At which biaxial strain in the (100) plane does GeSe (Pnma) reach a minimum direct gap of 0.778 eV, within 0.020 eV? We answer that by running rev-vdW-DF2 calculations in Quantum ESPRESSO. The runs are limited to -2.4, -1.6, -0.8 and 0 %, with nothing in between.

The first run, at 0 %, gives 0.899 eV.

Too high on the first try, and that was at the end of the range, so there is nothing further in that direction. We go to -0.8 %, which comes out at 0.781 eV. This result meets the target within the tolerance, and with two runs made, we're finished.